Target: a band gap of 1.40 eV, within 0.10 eV, among 13 crystals of space group I-4. Each candidate is calculated in turn with LDA in GPAW. Prior to these calculations, all structures had been relaxed with HSE06.

For guidance, the already known mean atomic mass of every candidate is tabulated below.

```
candidate,mean atomic mass (u)
Zn4SiGeO8,35.02
InCu2BS4,47.62
ZnAg2SiS4,54.68
AlGaAg2S4,55.09
SnSiO4,35.13
TiSiO4,23.32
BeAg2SnS4,58.96
CdCu2SnS4,60.81
Lu4GeSnTe2,143.30
SiPbO4,49.88
CdCuAgSiTe4,102.79
InAu2BS4,80.98
MgGa2SiAs4,61.44
```

Earlier results for crystals of space group I-4 show that those with a higher mean atomic mass mostly have a smaller band gap. This was used to guide the choice.

1. For MgGa2SiAs4, taken first, the band gap is 0.39 eV.
2. The value lies below the target. A lower mean atomic mass is therefore sought, and SnSiO4, at 35.13 u, gives 3.30 eV.
3. A straight line through the last two points meets the target at a mean atomic mass of about 52.31 u. ZnAg2SiS4 is taken as nearest, at 54.68 u, and gives 1.35 eV.

The crystal sought has been found.